## Tuning the minimum direct gap of GaInCu2O4 (C2/m) through the pressure

The pressure is varied until the minimum direct gap of GaInCu2O4 (C2/m) lies within 0.010 eV of 0.795 eV. The minimum direct gap is obtained with AM05 in VASP 6.6.1. Structure relaxation had been done separately with r2SCAN. Only the settings 0, 2.5, 5 and 7.5 GPa are available for calculation.

A first calculation at 7.5 GPa gives 0.971 eV.
A value that is too high at the end of the range leaves only one direction open. This was the case for the first run. The next run used 2.5 GPa. The calculation gave 0.840 eV.
From a straight line through the last two results, the target lies at about 0.8 GPa. The next run is at 0 GPa and gives 0.768 eV.
Between 0 GPa and 2.5 GPa there is no further setting to try. The results for these two settings enclose the target of 0.795 eV. Neither is close enough to it. The best available choice is 0 GPa, which gives 0.768 eV. A linear estimate puts the target at about 0.9 GPa.

Every run described above appears in the table below, listed in the order it was made.

| pressure (GPa) | minimum direct gap (eV) |
|---|---|
| 7.5 | 0.971 |
| 2.5 | 0.840 |
| 0 | 0.768 |